# Which of the crystals that contain tellurium has the wanted band gap

Here's a search through 8 crystals that contain tellurium for a band gap of 0.54 eV (tolerance 0.05 eV). Each band gap is a PBEsol+D3(BJ) calculation in GPAW, done one candidate at a time. Structural relaxation was done separately, with PBE, before any of these values were calculated. The table lists the mean atomic mass of each candidate, which was known beforehand:

| candidate | structure | mean atomic mass (u) |
|---|---|---|
| Hg2TeSe | R3m | 151.9 |
| InAuTeSe | R3m | 129.6 |
| Mg2Zn2TeSe3 | Cm | 68.0 |
| Cd3Pb3Te4Se2 | P3m1 | 135.6 |
| Mg2Cd3Te4S | Cm | 92.8 |
| Hg2TeSe | P-4m2 | 151.9 |
| InTe | Pnnm | 121.2 |
| RbSrLaTeO6 | F-43m | 53.6 |

Among crystals that contain tellurium, the earlier data show mean atomic mass and band gap mostly moving in opposite directions: a higher mean atomic mass usually means a smaller band gap. The choice of candidates follows that. I started with RbSrLaTeO6, which gives 3.01 eV. That's above the target. Next is Cd3Pb3Te4Se2, whose mean atomic mass is higher at 135.6 u, and it gives 0.54 eV. This crystal fits 0.54 eV, which means the search is over after two runs.